We ask at which biaxial strain in the (100) plane the band gap of BaSn2PbO6 (Amm2) reaches 2.065 eV, within 0.040 eV, and answer this with calculations using r2SCAN in VASP 6.6.1. Only the settings -4.5, -3, -1.5 and 0 % enter the calculations, so the answer must come from among them.

The search starts at 0 %, where the result is 1.784 eV.

The initial run, at the extreme setting, undershoots. Since nothing lies further out, the search continues inward with −1.5 %, which returns 2.040 eV. This is within the tolerance of the target value, so the search ends.